## Locating the biaxial strain in the (0001) plane that yields the required maximum atomic spin moment in Ta7Fe6 (R-3m)

This entry records a search for the biaxial strain in the (0001) plane that brings the maximum atomic spin moment of Ta7Fe6 (R-3m) to 1.23 μB, with a tolerance of 0.01 μB. Each run uses PBEsol in GPAW. Runs can be carried out at -0.8, 0, +0.8 and +1.6 %, and nowhere in between.

The first run, at 0 %, gives 1.20 μB. Too low, but with only one point the direction is unclear. A second run at +1.6 % gives 1.10 μB.

The last two runs, joined by a straight line, reach the target at approximately -0.48 %. The next run is therefore at -0.8 %, which gives 1.23 μB. This meets the target within the tolerance, so the search is complete after three runs.